For TaNb3C4 (C2/m), we need the pressure at which its lattice parameter c comes to 5.461 Å within 0.001 Å. We find it with r2SCAN runs in VASP 6.6.1. We can run at 0, 1.5, 3 and 4.5 GPa only.

The first run, at 0 GPa, gives 5.485 Å. It is known that pressure usually shortens the lattice parameters. As the current value is too high, the search moves to 3 GPa and obtains 5.469 Å.

A straight line through the last two runs reaches the target at about 4.5 GPa. The nearest available setting is 4.5 GPa, which gives 5.461 Å. After three runs, 4.5 GPa gives 5.461 Å, which meets the target of 5.461 Å.